# Determining the pressure needed for a given mean nearest-neighbour distance of BaSnO3 (R-3)

The task is to find the pressure at which BaSnO3 (R-3) has a mean nearest-neighbour distance of 2.169 Å, allowing a deviation of 0.003 Å. To do so, we perform calculations with HSE06 in VASP. In the present case, a calculation can be run at 0, 5, 10, 15 and 20 GPa only.

At 5 GPa, the calculated value is 2.148 Å.

The current value is too low. From physics we expect the following: pressure usually brings the atoms closer together. Following this, we continue with 0 GPa and obtain 2.170 Å.

With this result the target is met within the tolerance. In total the search required two runs.

If we interpolate between the results, we find that exactly 2.169 Å would be obtained at approximately 0.23 GPa.